The search concerned 15 crystals that contain manganese. A shear modulus of 55 GPa, with a tolerance of 4 GPa, was to be found, and the candidates were calculated one at a time at the HSE06 level with the unnamed plane-wave code.

Values of formation energy from earlier calculations are collected below for all candidates.

```
candidate    structure  formation energy (eV/atom)
MnCoRhGe         F-43m                     -0.5705
Sr4MnCuO6         C2/m                     -2.2958
SrMnTeO6          P312                     -1.8278
SrMnWO6           P312                     -2.3003
MnCd2Re5Ge4       Cmmm                      0.3226
HfMnIrGe         F-43m                     -0.2833
TiMnIrGe         F-43m                     -0.4069
Sr2MnO3           Immm                     -2.4226
MnZnF6           Fm-3m                     -2.4546
MgMnF6           Fm-3m                     -2.9201
BaMnF6           Fm-3m                     -3.1190
CaMnF6           Fm-3m                     -3.1025
SrMnF6           Fm-3m                     -3.1139
ZrMnIrGe         F-43m                     -0.2728
SrMnSO6           P312                     -1.7367
```

Among crystals that contain manganese, a higher formation energy has mostly been found together with a higher shear modulus in earlier results. The choice of the next candidate is guided by this.

1. SrMnF6 was calculated first, yielding a shear modulus of 20 GPa.
2. A result below the target was obtained, so SrMnTeO6 was selected, having a higher formation energy of -1.8278 eV/atom. The calculation gave 55 GPa.

This crystal meets the tolerance and is recorded as the result of the search, which required two runs.